This memo sets out a search for the biaxial strain in the (110) plane giving Mn2Pd5Pt (P4/mmm) a density of 11.679 g/cm³ within 0.020 g/cm³, using PET-OMat-S calculations in UPET 0.3.1. Only the settings -1.6, -0.8, 0, +0.8 and +1.6 % are available for calculation.

At 0 % the result is 11.540 g/cm³. It is known that stretching a crystal usually lowers its density. As the present value is too low, the next run uses -0.8 %, which returns 11.643 g/cm³.

The step helped but did not go far enough. The next run, at -1.6 %, gives 11.741 g/cm³. The search ends without a match. Settings -1.6 % and -0.8 % are adjacent and bracket the target of 11.679 g/cm³, yet both fall outside tolerance. -0.8 % comes closest with 11.643 g/cm³, and linear interpolation places the target at roughly -1.09 %.

A complete record of the runs, in order of execution, is given in the table below.

| strain (%) | density (g/cm³) |
|---|---|
| 0 | 11.540 |
| -0.8 | 11.643 |
| -1.6 | 11.741 |